**Search over pressure for a wanted volume per atom of Ta2WMoS8 (P3m1)**

This workflow looks for the pressure that brings the volume per atom of Ta2WMoS8 (P3m1) to 18.1 Å³, allowing a deviation of 0.1 Å³, and answers the question with PBE+D3(BJ) calculations in VASP 6.6.1. The available settings are 0, 1, 2 and 3 GPa, and runs at any other setting are not possible.

A first calculation at 3 GPa yields 17.2 Å³.

It is known that pressure lowers the volume per atom. With the value so far too low, the workflow continues on the side this indicates and calculates 2 GPa, which yields 17.5 Å³.

A linear estimate based on the last two runs gives about 0.0 GPa, and the run at the nearest available setting, 0 GPa, results in 18.1 Å³.

The value is close enough to the target, and the workflow ends the search at this point.